### Target Debye temperature: a search among crystals that contain tin

Among 13 crystals that contain tin, we look for one whose Debye temperature lies within 20 K of 748 K. The calculations use tblite at the GFN1-xTB level, one candidate at a time.

The mean atomic mass of each candidate is already known and is listed below.

```
candidate          mean atomic mass (u)
Si7Ge4Sn3 (Cm)                     60.2
Si3Ge5SnPb (P1)                    77.3
Si9Sn2C (P3)                       41.8
Si6SnPb (P-42m)                    61.8
Si5GeSn2 (Pm)                      56.3
SiSn (Imm2)                        73.4
Ge3Sn2 (Cm)                        91.1
GeSnC8 (R3m)                       28.7
GeSnC14 (Amm2)                     22.5
Si3Ge5Sn2 (R3m)                    68.5
Si3Ge2SnC2 (Pmm2)                  46.5
SiGe4Sn (P3m1)                     72.9
Si21Ge2Sn (Cmm2)                   35.6
```

The choice of candidate is guided by earlier results for crystals that contain tin: in these, the mean atomic mass and Debye temperature mostly move in opposite directions, so a higher mean atomic mass points to a lower Debye temperature.

The search starts with Si9Sn2C. Its Debye temperature comes out at 437 K.

Too low. The next choice is GeSnC14, whose mean atomic mass of 22.5 u is lower, and it yields 1183 K.

Linear estimate for the mean atomic mass at the target: about 33.8 u. Nearest remaining candidate: Si21Ge2Sn, at 35.6 u, giving 416 K.

Drawing a straight line through the two most recent results points to a mean atomic mass near 29.9 u. We therefore try GeSnC8 (28.7 u) and obtain 742 K.

The value is close enough to 748 K, so this is the crystal required.